Task: find the biaxial strain in its plane at which the band gap of Ga4TeSeS2 (single layer) reaches 2.86 eV, within 0.01 eV. We answer this with PBE0@PBE calculations in GPAW 26.7.0. Before these calculations, the structures were relaxed with a different method, r2SCAN. Pick the setting from this list: 0, +1, +2 and +4 %. Other values cannot be run.

At 0 %, the first run gives 2.88 eV. The first run used the setting at one end of the range, and its value is too high. Only settings on one side are left. The next run uses +2 %. It gives 2.84 eV. A straight line through the last two runs reaches the target at about +1.0 %. The nearest available setting is +1 %. It gives 2.86 eV. This lies within the tolerance. The search took three runs.